The question is which of 9 crystals that contain lithium has a band gap within 0.10 eV of 1.30 eV. SCAN calculations in GPAW 26.7.0 are done for one candidate at a time. Structural relaxation had been carried out beforehand with PBE+D3(BJ).

For all candidates the mean atomic mass is known in advance. The values are:

```
candidate         mean atomic mass (u)
Li2N3 (C2/m)                     11.18
LiH2N (P4_2/ncm)                  5.74
LiSbO2 (P4mm)                    40.17
LiH2N (Fddd)                      5.74
LiAsO2 (P4mm)                    28.46
Li2As3 (C2/m)                    47.73
LiLaO2 (P4/mmm)                  44.46
LiH2N (P-42_1m)                   5.74
LiH2N (I-4)                       5.74
```

Earlier results for crystals that contain lithium show that those with a higher mean atomic mass mostly have a smaller band gap. This was used to guide the choice.

LiSbO2 is calculated first. Its band gap is 1.45 eV. The result is too high, so a crystal with a higher mean atomic mass is chosen next: LiLaO2, with 44.46 u. It gives 1.32 eV. The search ends here, as this crystal fits the target. In total, two runs were made.